Goal: a minimum direct gap of 2.9 eV, with a tolerance of 0.2 eV. Candidates: 10 crystals that contain tin. Method: HSE06 in the unnamed plane-wave code, one crystal per run. Before these calculations, all structures had been relaxed with r2SCAN. Already at hand is the mean atomic mass of every candidate:

\begin{tabular}{lrr}
\hline
candidate & structure & mean atomic mass (u) \\
\hline
Cu2ZnSnS4 & I-4 & 54.93 \\
SnO2 & P4\_2/nmc & 50.24 \\
Al2Ga2SnO8 & C2/m & 33.85 \\
SiGeSn & C2/m & 73.14 \\
BeAu2SnS4 & I-4 & 81.24 \\
Cu2ZnSnSe4 & I-4 & 78.38 \\
Ba2TiSnO6 & P4/mmm & 53.72 \\
MgSn2Pb3Te6 & C2/m & 137.41 \\
Hf3SnO8 & P2 & 65.18 \\
CuAgHgSnSe4 & I-4 & 100.83 \\
\hline
\end{tabular}

Among crystals that contain tin, those with a higher mean atomic mass mostly have a smaller minimum direct gap, according to earlier results. The choice follows that.

The first candidate is Cu2ZnSnS4. Its minimum direct gap comes out as 1.3 eV.

Too low. A crystal with a lower mean atomic mass comes next: Al2Ga2SnO8, at 33.85 u. It gives 4.9 eV.

The last two points suggest, on a straight line, a mean atomic mass of about 45.56 u. With 50.24 u, SnO2 is the closest remaining choice, giving 2.8 eV.

The search ends here, after three runs. This crystal is the one sought.